Target: an effective hole mass of 0.35 mₑ, within 0.02 mₑ, among 12 crystals of space group Cm. Calculations run one candidate at a time, with r2SCAN in VASP 6.6.1. From earlier calculations, band gap for each candidate is as follows.

```
candidate      band gap (eV)
GaB3P4                 0.642
Hf2Pt2SeS7             0.798
Al2InB3SbAs5           0.564
Ga3SbAsP               0.762
Al2In4SbP5             0.519
Al3InBP5               1.158
Cs3P2Br7Cl2            1.987
Al3In2As4P             1.538
MgPb4Se2S3             0.942
Al3In3As5P             1.230
AlGa2InSb2As2          0.459
Ge3Sb2Te3Se3           0.515
```

Among crystals of space group Cm, a larger band gap has mostly gone with a larger effective hole mass in earlier results, so that guides which candidate to try.

1. A first calculation for Ga3SbAsP gives 0.12 mₑ.
2. Since the value is too low, Al3InBP5 is tried next for its larger band gap of 1.158 eV. It gives 0.34 mₑ.

That matches the target of 0.35 mₑ within the tolerance. Search done after two runs.